Problem: find the pressure for which the lattice parameter a of SrCaO2 (R-3m) is 3.5243 Å, within 0.0030 Å. Method: calculations with PBE, carried out in SIESTA. Runs are possible at 0, 2, 4 and 6 GPa and at no other setting.

The first run, at 0 GPa, gives 3.5457 Å. It is known that pressure usually shortens the lattice parameters. Since the value so far is too high, this points the search toward 4 GPa, and that setting gives 3.5013 Å.

A straight line through the last two runs reaches the target at about 1.9 GPa. The nearest available setting is 2 GPa, which gives 3.5224 Å. Since this value lies within the tolerance, no further run is needed.